For AlRu (CsCl type), I determine with PBEsol calculations in VASP 6.6.1 the pressure at which the Grüneisen parameter comes to 1.776 within 0.006. For this question I was limited to 0, 3, 6 and 12 GPa.

A first calculation at 0 GPa results in 1.828.
My first result, obtained at one limit of the settings, exceeded the target. With only one direction left to explore, I ran 6 GPa next and obtained 1.765.
The target lies between the results at 0 GPa and 6 GPa, so I run at 3 GPa next. This gives 1.796.
I could not find a setting that reaches 1.776 within the tolerance. The neighbouring settings 3 GPa and 6 GPa bracket the target, yet both miss it. I report 6 GPa as the closest, at 1.765, and a straight line between the two results crosses the target at roughly 4.9 GPa.